The aim is to find the strain along [001] under uniaxial stress at which the density of Ba2ZrTiO6 (P4/mmm) reaches 6.228 g/cm³, within 0.006 g/cm³. Calculations with LDA in VASP are used. Only the settings 0, +1.5, +3 and +4.5 % are accessible to the calculations.

At 0 %, the first run yields 6.311 g/cm³.

Because stretching a crystal usually lowers its density, a value that is too high points to the next setting, +3 %. It gives 6.227 g/cm³.

The run at +3 % gives 6.227 g/cm³ and meets the target of 6.228 g/cm³, after two runs.

An interpolation between runs gives about +2.96 % for exactly 6.228 g/cm³.